At which biaxial strain in the (001) plane does the in-plane stress of BAs (zinc blende) come to 5.22 GPa, to within 0.60 GPa? We answer this question with PBE+D3 calculations in VASP. Runs may be carried out at -2.4, -1.2, +1.2 and +2.4 %, and at no other settings.

We begin at -2.4 %, which yields -8.03 GPa. Because more stretching needs more tensile stress, a result that is too low tells us on which side of the current setting to look. The next run uses -1.2 % and yields -3.83 GPa.

Drawing a straight line through the two most recent points, we expect the target at roughly +1.4 %. The closest setting we can use is +1.2 %. It gives 3.48 GPa. The last step went in the right direction but not far enough, so we go further, to +2.4 %. This gives 6.64 GPa. The settings +1.2 % and +2.4 % are neighbours, and their results bracket the target of 5.22 GPa. Neither result, however, lies within the tolerance. The closer of the two is +2.4 %, with 6.64 GPa. A straight line between the two results reaches the target at about +1.9 %.